Strain along [001] under uniaxial stress needed for a target density of TaAl2Pt (Pmc2_1)

Which strain along [001] under uniaxial stress brings the density of TaAl2Pt (Pmc2_1) to 11.506 g/cm³, within 0.007 g/cm³? Calculations with PBEsol, done in VASP, settle this. Only the settings -2, -1, 0, +1 and +2 % can be computed.

First run at 0 %. Result: 11.442 g/cm³. Result so far: too low. From physics, stretching a crystal usually lowers its density. The search therefore continues with −2 %, which gives 11.508 g/cm³. The target 11.506 g/cm³ is met within the tolerance. The search ends here. Interpolating between runs, the setting for exactly 11.506 g/cm³ is about −1.94 %.